Finding a crystal with a wanted effective hole mass among crystals of space group P1

Sought: a crystal among 10 crystals of space group P1 with an effective hole mass of 0.803 mₑ, to within 0.090 mₑ. Calculations use PBEsol in VASP 6.6.1, one candidate after another.

From earlier calculations, the band gap of every candidate is already known.

```
candidate       band gap (eV)
BPSO3                     4.8
Mg3ZnSi2Sn2O12            2.2
ScTiInSiO7                3.4
ZnCdHg10Te12              0.3
Sn4Se7S                   1.1
Li4GeSn3N4O4              1.8
Y2ScAl5N8                 1.3
Na2Ga2Si3GeO12            3.9
Al3GaIn8P12               1.1
Zn2CdHg2PbS6              0.7
```

Earlier results for crystals of space group P1 show that those with a larger band gap mostly have a larger effective hole mass, and this guides the choice.

First up is Na2Ga2Si3GeO12, with a result of 3.229 mₑ. Too high, so the search moves to a smaller band gap. Zn2CdHg2PbS6, at 0.7 eV, gives 0.510 mₑ. The value falls short, so the next candidate has a larger band gap: Sn4Se7S (1.1 eV), giving 0.344 mₑ. The result for Sn4Se7S moved away from the target, against the rule of thumb, so band gap is not all that counts. The search goes on. Since the value is too low, Y2ScAl5N8 follows, with its larger band gap of 1.3 eV. The result is 0.507 mₑ. Too low, so the search moves to a larger band gap. Li4GeSn3N4O4, at 1.8 eV, gives 0.816 mₑ. It is therefore the crystal that was sought, and no further candidates need checking.